The aim is to find, among 10 crystals of space group Fm-3m, a crystal with a net spin moment per atom of 0.707 μB within 0.050 μB. Candidates are calculated one after another with PBE in GPAW.

Earlier calculations give the volume per atom for every candidate, as shown in the table.

```
candidate  volume per atom (Å³)
Li6FeCl8                   18.3
Ru3Si                      13.7
K6MnCl8                    32.5
Fe3W                       12.6
CoCu3                      11.9
Hf2Co21B6                  10.2
Na6MnCl8                   24.1
Li6MnCl8                   18.5
Ba2MgIrO6                  13.6
Fe3Ge                      11.8
```

Earlier results for crystals of space group Fm-3m show that those with a larger volume per atom mostly have a smaller net spin moment per atom. This guides the choice of candidates. We start with Ru3Si, which gives 0.441 μB. Since the value is too low, we turn to Hf2Co21B6, with a smaller volume per atom of 10.2 Å³. The result is 0.684 μB. After two runs, the answer is Hf2Co21B6, whose value of 0.684 μB agrees with the target of 0.707 μB.